This section identifies which of 15 crystals of space group Fm-3m that contain oxygen reaches a mean nearest-neighbour distance of 2.196 Å to within 0.006 Å. Each candidate is calculated in turn with PBE in VASP.

The mean atomic mass, known beforehand for all candidates, is given in the table below.

```json
[
  {"candidate": "Ba2MgWO6", "mean atomic mass (u)": 58},
  {"candidate": "MgCd2TeO6", "mean atomic mass (u)": 47},
  {"candidate": "Ba2TaFeO6", "mean atomic mass (u)": 61},
  {"candidate": "TaAuPb2O6", "mean atomic mass (u)": 89},
  {"candidate": "BaCaMn2O6", "mean atomic mass (u)": 38},
  {"candidate": "Ba2NaOsO6", "mean atomic mass (u)": 58},
  {"candidate": "Sr2ZrTiO6", "mean atomic mass (u)": 41},
  {"candidate": "Ba2YBiO6", "mean atomic mass (u)": 67},
  {"candidate": "TaPb2SbO6", "mean atomic mass (u)": 81},
  {"candidate": "Ba2TaAsO6", "mean atomic mass (u)": 63},
  {"candidate": "Ba2GdSbO6", "mean atomic mass (u)": 65},
  {"candidate": "NaLuZr2O6", "mean atomic mass (u)": 48},
  {"candidate": "SrCaSn2O6", "mean atomic mass (u)": 46},
  {"candidate": "LiOsSn2O6", "mean atomic mass (u)": 53},
  {"candidate": "Mg2ZrTiO6", "mean atomic mass (u)": 28}
]
```

Among crystals of space group Fm-3m that contain oxygen, a higher mean atomic mass mostly goes with a larger mean nearest-neighbour distance, according to earlier results. The search uses this trend.

We start with Ba2GdSbO6, which gives 2.247 Å. To lower the result, we select LiOsSn2O6, with a lower mean atomic mass of 53 u. Its value is 2.092 Å. The linear estimate from the last two results places the target near a mean atomic mass of 61 u. The closest remaining candidate is Ba2TaFeO6, at 61 u, which yields 2.196 Å. With a result matching 2.196 Å, this crystal is the one sought, identified after three runs.